**Target maximum zone-centre vibration frequency of MgTe (zinc blende) and the share of Mg replaced by Zn that yields it**

We search for the share of Mg replaced by Zn at which the maximum zone-centre vibration frequency of MgTe (zinc blende) reaches 257.8 cm⁻¹ within 4.0 cm⁻¹, using PBE calculations in VASP. The available settings are limited to 0, 25, 50, 75 and 100 %.

The first run, at 50 %, gives 263.9 cm⁻¹. The result lies above the target, so we probe 0 % to see which way the value moves. This run gives 274.6 cm⁻¹.

From a straight line through the two most recent runs, the target lies at roughly 79 %. At 75 %, the closest available setting, we find 255.0 cm⁻¹. This lies within the tolerance of the target, and the search ends here.